Question: at which thickness of a hydrogen-capped film with (111) faces does the ionisation energy of Si (diamond) reach 5.052 eV, within 0.009 eV? Calculations with r2SCAN in GPAW are used to find out. Calculations are limited to 6.3, 9.4, 12.6 and 15.7 Å.

Beginning with 12.6 Å, the value comes out at 4.893 eV. Too low so far, and one run does not show which way to go. A second run at 15.7 Å gives 4.860 eV. The result moved the wrong way. At 9.4 Å, on the other side, it is 4.948 eV. Moving further in the same direction, to 6.3 Å, gives 5.049 eV. That is within the tolerance of the target, so the search stops here.